Which pressure gives WSiO5 (I4mm) the wanted minimum direct gap

At which pressure does the minimum direct gap of WSiO5 (I4mm) reach 2.100 eV, within 0.020 eV? We answer this with PBE calculations in VASP. Before these calculations, all structures were relaxed with a different method, PBEsol. We can run the calculation at 0, 5, 10, 15 and 20 GPa, but not at any other setting.

At 15 GPa, the first result is 1.991 eV.

The result falls short of the target. To find the direction, we run at 20 GPa and obtain 2.086 eV.

The result is close enough to 2.100 eV, and no further runs are needed.